Finding the share of P replaced by N that gives GaP (zinc blende) a chosen density

My aim was to find the share of P replaced by N for which the density of GaP (zinc blende) comes to 4.3 g/cm³ with an accuracy of 0.1 g/cm³. I did this with optB88-vdW in SIESTA. Runs were possible only at 0, 25, 50, 75 and 100 %, so I had to choose from these values.

I began with a run at 100 %, which gave 5.9 g/cm³.

I began with the extreme setting, but the value it gave was too high. All remaining settings lay on one side of it. With 50 % I obtained 4.7 g/cm³.

A straight line through the last two runs reaches the target at about 33 %. The nearest setting I could use was 25 %, and it gave 4.3 g/cm³.

The result is within the tolerance, which ended the search after three runs.

The runs I made, listed in the same order as I did them, are shown in this table.

\begin{tabular}{lr}
\hline
share replaced (\%) & density (g/cm³) \\
\hline
100 & 5.9 \\
50 & 4.7 \\
25 & 4.3 \\
\hline
\end{tabular}